At which biaxial strain in the (100) plane does the band gap of KAg2PS4 (I-42m) reach 1.27 eV, within 0.01 eV? Calculations with PBEsol in VASP are used to find out. No setting other than 0, +1, +2 and +3 % is available for a run.

A first calculation at +1 % yields 1.22 eV. The result lies below the target. To learn which way to move, a second run is made at 0 %. It gives 1.19 eV.

A straight line through the last two runs reaches the target at about +2.7 %. The nearest available setting is +3 %, which gives 1.27 eV. This is within the tolerance, and the search ends.